Selecting from crystals that contain phosphorus by elastic constant C33

Calculations with PET-OMat-S in UPET are run on 11 crystals that contain phosphorus in turn. The aim is an elastic constant C33 of 243 GPa. The tolerance is 8 GPa. The following table lists the mean nearest-neighbour distance of each candidate. These values come from earlier calculations.

```
candidate   structure  mean nearest-neighbour distance (Å)
Ti4NiP         P4/mcc                               2.5290
BaZrPCl           R3m                               2.7937
LiGe2BiP4         I-4                               2.4322
In3AsP2         I-4m2                               2.6032
ScAuP           P-62m                               2.5728
Al6AsP5          P3m1                               2.3948
KMgP           P4/nmm                               2.9051
Al3SbPN          P3m1                               2.1936
In3P2N           P3m1                               2.3840
Al8P3N5          P3m1                               2.0206
LiMgCo12P8      P-6m2                               2.2658
```

Earlier results cover crystals that contain phosphorus. They show that a larger mean nearest-neighbour distance mostly comes with a lower elastic constant C33. The workflow uses this to pick candidates.

Candidate one is Al3SbPN. It yields 162 GPa. The value is too low. Al8P3N5 is calculated next, because its mean nearest-neighbour distance of 2.0206 Å is smaller. The result is 239 GPa. This is the crystal the search was looking for. It was found after two runs.